We searched 14 crystals that contain hafnium for a transverse speed of sound of 2.840 km/s within 0.050 km/s, calculating one candidate at a time with PET-MAD-S 1.6 in UPET 0.3.1.

Earlier calculations give the volume per atom of each candidate:

```
candidate,structure,volume per atom (Å³)
Hf4CN2,I-4m2,13.512
Zr2Hf2CN2,P2,13.876
Hf2NbWO8,P1,11.044
HfTi2CN2,P3m1,10.514
BaSrHf2O6,P4/mmm,14.246
HfTeF2,P4/mmm,23.966
Zr4Hf3N7,C2/m,11.939
HfTiN2,R3m,13.311
Zr3Hf3CN5,P31m,11.930
Hf3TaSi3Ge,Pm,16.666
Hf3Al2WC2,P3m1,15.440
Hf4TaNb2C7,Cm,11.833
Hf2TaC3,I4/mmm,11.948
Zr2Hf2CN3,R-3m,12.125
```

Earlier results for crystals that contain hafnium show that those with a larger volume per atom mostly have a lower transverse speed of sound, which guides the choice. The first candidate is BaSrHf2O6, with a transverse speed of sound of 3.642 km/s. Above the target, hence Hf3TaSi3Ge next, whose volume per atom of 16.666 Å³ is larger. Result: 2.808 km/s. This lies close enough to the target of 2.840 km/s, which makes this crystal the answer.